Target for this search: a Debye temperature of 494 K, within 10 K, among 10 crystals of space group P-6. Candidates are calculated in turn with PBEsol in the unnamed plane-wave code. Each candidate comes with a known mean atomic mass, listed here.

```
candidate,mean atomic mass (u)
Ca6Ag6SbAsP4,67.1
Pt6SiGe2,149.3
TaNbN2,75.5
Ca3Ag3As2P,69.4
ZrTaVN3,60.9
TaMoN2,76.2
TaReMoP3,92.7
HfTaVN3,75.4
TiTaVN3,53.6
TaMoC2,75.2
```

For crystals of space group P-6, earlier results indicate that Debye temperature mostly falls where mean atomic mass is higher. The search uses this to pick candidates. For the first candidate, ZrTaVN3, the Debye temperature comes out at 607 K. Since the result is too high, TaMoN2 is chosen next for its higher mean atomic mass of 76.2 u, and it gives 496 K. Being within the tolerance, this crystal concludes the search.